For GaInSb2 (P3m1), we search for the share of Sb replaced by P that gives a lattice parameter a of 4.22 Å within 0.02 Å, using PBEsol in VASP. For this question, the data set offers runs at 0, 16.7, 50, 83.3 and 100 % and nowhere else.

At 83.3 %, the first calculation yields 4.06 Å.

That is too low, and one run does not show which way to go, so a second run follows at 16.7 %. It gives 4.37 Å.

A linear estimate from the last two runs puts the target near 49 %. We run at 50 %, the closest setting available, and obtain 4.21 Å.

This lies within the tolerance, so the search stops.